## Which of the crystals that contain calcium has the wanted elastic constant C12

We want to find, among 12 crystals that contain calcium, a crystal whose elastic constant C12 is 49 GPa, allowing 4 GPa. The elastic constant C12 is calculated for one candidate after another with MACE-MPA-0 in MACE 0.3.16. Before choosing, we list the formation energy of each candidate, which earlier calculations have already provided.

| candidate | structure | formation energy (eV/atom) |
|---|---|---|
| CaMn2Ga2 | I4/mmm | −0.171 |
| Cs4CaPb3Br12 | Im-3m | −1.624 |
| Ca2SiGeO6 | Fm-3m | −2.633 |
| CaLaTi2O6 | Fm-3m | −3.312 |
| Ca2LiInO4 | P4/mmm | −2.120 |
| CaTiSeO2 | P4/mmm | −2.366 |
| CaTiSeO2 | P3m1 | −2.517 |
| Ca4BiPO | I4mm | −1.627 |
| Ba3CaAs2O | P4/mmm | −1.320 |
| Ca4ZnO5 | I4/m | −2.731 |
| CaCuO2 | P4/mmm | −1.918 |
| CaMgNb2P4 | P4/mmm | −0.584 |

We are guided by earlier results for crystals that contain calcium, in which those with a higher formation energy mostly show a lower elastic constant C12.

The search begins with CaLaTi2O6, whose elastic constant C12 turns out to be 124 GPa. That is too high, so we turn to a crystal with a higher formation energy: CaCuO2, whose formation energy is −1.918 eV/atom. It gives 142 GPa. With CaCuO2, the value went the wrong way despite the rule of thumb. Evidently the formation energy is not the only factor, and the search goes on. Since the value is too high, we pick a candidate with a higher formation energy. That is CaMn2Ga2, at −0.171 eV/atom, which yields 50 GPa. That matches the target of 49 GPa, so this crystal is the one sought.